Goal: an in-plane stress of -5.26 GPa for Zr2Ti3N5 (I4/mmm), within 0.90 GPa, by choosing the biaxial strain in the (001) plane. Method: PBE, run in SIESTA. Only the settings -1.5, -0.75, +0.75 and +1.5 % are open to us.

We begin at +1.5 %. The result is 8.07 GPa.

At this point the value is too high. A known fact helps here: more stretching needs more tensile stress. It points the search toward -0.75 %. The value for -0.75 % is -4.66 GPa. The target was -5.26 GPa. This result lies within the tolerance, so we stop after two runs.